### Determination of the strain along [0001] under uniaxial stress at which ScAlIn2O6 (R3) attains a specified mean nearest-neighbour distance

The strain along [0001] under uniaxial stress at which the mean nearest-neighbour distance of ScAlIn2O6 (R3) reaches 2.009 Å, within 0.001 Å, is sought. It is determined by calculations with MACE-MPA-0 in MACE. Only the settings -1, 0, +1 and +2 % can be used for runs.

A first calculation is made at 0 %, with the result 2.005 Å.

Because stretching a crystal usually moves its atoms apart, a value that is too low indicates on which side the search should continue. Accordingly, +1 % is tried next, and 2.008 Å is obtained. With 2.008 Å at +1 %, the result lies within the tolerance, and the search ends after two runs.